Calculations with PBEsol in VASP 6.6.1 were used to establish the pressure at which CoSi (P2_13) attained a density of 6.933 g/cm³, with a tolerance of 0.006 g/cm³. The grid of settings comprised 0, 1.5, 3 and 4.5 GPa only.

A first calculation was made at 0 GPa and gave 6.849 g/cm³. The run so far had given a value that was too low. The next setting, 1.5 GPa, was taken on the side indicated because pressure raises the density. It yielded 6.891 g/cm³. A straight line through the last two runs reached the target at about 3.0 GPa. The nearest available setting was 3 GPa, which gave 6.932 g/cm³. This lay close enough to the target of 6.933 g/cm³, and the search stopped after three runs.